The task was to find the pressure that brought the volume per atom of TiSnO3 (Amm2) to 11.96 Å³, within 0.05 Å³. Each run was a PET-OMAD-S calculation done in UPET 0.3.1. We could only run calculations at 0, 2.5, 5 and 10 GPa, so we limited the search to these settings.

At 0 GPa, the first calculation gave 12.38 Å³.

At this point the value was too high. We knew that pressure lowers the volume per atom, so we chose 2.5 GPa as the next setting, on the side that this pointed to. It gave 12.09 Å³.

Still short of the target, we kept going in the same direction to 5 GPa. The result was 11.85 Å³.

The search ended without a setting that worked. The target of 11.96 Å³ lay between the results for 2.5 GPa and 5 GPa, which were neighbours among the available settings, but neither result was within the tolerance. The closer one was 5 GPa, with 11.85 Å³. A straight line between the two results reached the target at about 3.9 GPa.